The question here is which share of Ga replaced by In gives Al5Ga3Sb4As4 (Cm) a volume per atom of 28.7 Å³, within 0.1 Å³. It is answered by a series of HSE06 calculations in the unnamed code. Calculations are available only at the settings 0, 33.3, 66.7 and 100 %.

Starting at 0 %, the calculation produces 26.6 Å³. The result of the first run, made at an end of the range, is too low. Only settings on one side are left, and 66.7 % comes next, giving 28.0 Å³. The last step went in the right direction but not far enough, so the next run is made further on, at 100 %. It gives 28.7 Å³. The result falls within the tolerance, which ends the search after three runs.

For reference, the runs described above are given below in the order in which they were made.

| share replaced (%) | volume per atom (Å³) |
|---|---|
| 0 | 26.6 |
| 66.7 | 28.0 |
| 100 | 28.7 |